For PbS (rock salt), we search for the pressure that gives a bulk modulus of 56.53 GPa, with a tolerance of 0.60 GPa. The calculations use PET-OMAD-S in UPET. You can pick from 0, 1, 2 and 3 GPa, and no other settings are possible for the runs.

The first setting is 2 GPa, which gives 61.29 GPa. We are above the target and do not yet know which way to go, so we also run at 3 GPa. That gives 65.85 GPa. Drawing a straight line through the last two results, the target lies near 1.0 GPa. The nearest available setting, 1 GPa, gives 56.44 GPa. The result lies within the tolerance, which completes the search.